Let's find which biaxial strain in the (100) plane brings the minimum direct gap of ZnHg2Te3 (C2) to 1.82 eV, within 0.01 eV. The calculations use PBE0@PBE in GPAW 26.7.0. One thing to keep in mind: the structures were relaxed beforehand with a different method, PBEsol. The set of possible runs is limited to -2, -1, 0, +1 and +2 %.

So first we try 0 %. That gives 1.76 eV. The result is too low. To find out which direction helps, we make a second run at -1 %, which comes out at 1.69 eV. A straight line through the last two results hits the target at roughly +0.9 %. The nearest setting to that is +1 %, which gives 1.82 eV. This result is within the tolerance, which ends the search.

The table below gathers the runs we just walked through, listed in the order they were done.

| strain (%) | minimum direct gap (eV) |
|---|---|
| 0 | 1.76 |
| -1 | 1.69 |
| 1 | 1.82 |